Which of 11 crystals that contain selenium has a band gap of 1.10 eV, within 0.06 eV? You calculate the band gap for one candidate at a time with r2SCAN in VASP 6.6.1.

The mean atomic mass is known for all candidates and appears in the following table.

```
candidate    structure  mean atomic mass (u)
CdSe          P6_3/mmc                  95.7
ZnSe               R3m                  72.2
CdSe       zinc blende                  95.7
MgCdSe2           R-3m                  73.7
InSe2           rutile                  90.9
BeSe                Cm                  44.0
MoSe       zinc blende                  87.5
MgHgSe2          P-4m2                  95.7
CdSe            Cmc2_1                  95.7
Zn4Se3S          P-43m                  66.3
PbSe         rock salt                 143.1
```

The choice follows a trend from earlier results for crystals that contain selenium. Where the mean atomic mass is higher, the band gap is mostly smaller.

1. The first candidate is MgHgSe2, and its band gap comes out as 1.02 eV.
2. Since the value falls short of the target, InSe2 comes next, with a lower mean atomic mass of 90.9 u. It gives 0.00 eV.
3. The result for InSe2 moves away from the target, against the rule of thumb, so the mean atomic mass is not all that counts. The search continues. To raise the value, you take Zn4Se3S, with a lower mean atomic mass (66.3 u), and obtain 2.02 eV.
4. The last two points suggest, on a straight line, a mean atomic mass of roughly 77.5 u. Among the remaining crystals MgCdSe2 is closest, at 73.7 u. Its result is 1.14 eV.

That matches the target of 1.10 eV, and the search ends after four runs.